Among 13 crystals that contain titanium, we look for one with an elastic constant C44 within 6 GPa of 62 GPa. Calculations with r2SCAN in the unnamed plane-wave code are run for one candidate at a time.

The volume per atom of the candidates, from earlier calculations, is as follows.

```
candidate,structure,volume per atom (Å³)
Sr2Ti2O5,P4/mmm,13.0
ZrTiCu,P4/nmm,17.3
HfTiAsC,P4/mmm,15.4
Ti2CrPt,Heusler,14.5
TiAl3,I4/mmm,15.5
TiWGe2,P4mm,15.5
BaTi2PbO6,Fm-3m,12.5
KTiS2,P-3m1,20.7
TiAlPt2,P4mm,15.7
TiB,I4_1/amd,10.6
Ti2NbCN2,P3m1,10.1
Ti2VPt,Heusler,15.2
TiWN,I4_1md,11.9
```

Among crystals that contain titanium, a larger volume per atom mostly goes with a lower elastic constant C44, according to earlier results. We use this to choose the next candidate.

The search starts with HfTiAsC, which gives 81 GPa. This is too high, so the next candidate should have a larger volume per atom: TiAlPt2, with 15.7 Å³. It gives 67 GPa. Since this result lies within the tolerance, this crystal is the one sought.